We want the longitudinal speed of sound of AlN (zinc blende) to be 8.4 km/s, within 0.2 km/s. The question is which share of Al replaced by Sc gives this. Calculations with r2SCAN in the unnamed plane-wave code answer it. Calculations are available only at 0, 25, 50, 75 and 100 %.

The first setting is 0 %. The value there is 10.9 km/s. Since the first run sits at the end of the range and gives a value that is too high, only one direction is open. We try 25 %. This gives 9.6 km/s. Fit a straight line to the last two points. The target falls at about 48 %. So the next run is at 50 %. It gives 8.8 km/s. The value moved toward the target but did not reach it. So we continue to 75 %. It gives 8.3 km/s. This meets the target of 8.4 km/s within the tolerance. The search took four runs. The exact target of 8.4 km/s would lie at about 70.0 %, by interpolation between the runs.